**Screening crystals of four elements for a target maximum zone-centre phonon frequency without LO shift**

Using MACE-MPA-0 in MACE 0.3.16, the maximum zone-centre phonon frequency without LO shift is calculated for candidates from 11 crystals of four elements in turn until one lies within 20.0 cm⁻¹ of 161.5 cm⁻¹. Each candidate's mean atomic mass is known beforehand and is given in the table below.

```
candidate,mean atomic mass (u)
CaBeSeS (P3m1),40.0
HfTi2Ta2N5 (R3m),70.6
NaRu2BiO6 (P4/mmm),53.0
Ti3Nb3C2N4 (P3m1),41.9
V3Ge2Sn2C3 (P3m1),57.2
ScTi2FeO6 (R3),29.3
Pt3IrSi3Ge (Pm),116.8
CdPb3Te2S2 (P4/mmm),131.7
CoPd3SiGe3 (Pm),78.0
ZnSiH2O4 (Pm),19.9
SrSi2PbO6 (P4/mmm),44.7
```

The candidates are crystals of four elements. For such crystals of four elements, earlier results link a higher mean atomic mass with a lower maximum zone-centre phonon frequency without LO shift in most cases. The choice relies on this link.

The search starts with V3Ge2Sn2C3, which gives 555.1 cm⁻¹. Since the value is above the target, a crystal with a higher mean atomic mass is chosen next. This is HfTi2Ta2N5 (70.6 u), which gives 533.8 cm⁻¹. To bring the value down, Pt3IrSi3Ge is calculated next, with a higher mean atomic mass of 116.8 u. It yields 382.1 cm⁻¹. The result is too high, so the next candidate has a higher mean atomic mass: CdPb3Te2S2, at 131.7 u. It gives 161.5 cm⁻¹. The value falls inside the tolerance. This is the crystal the search was for.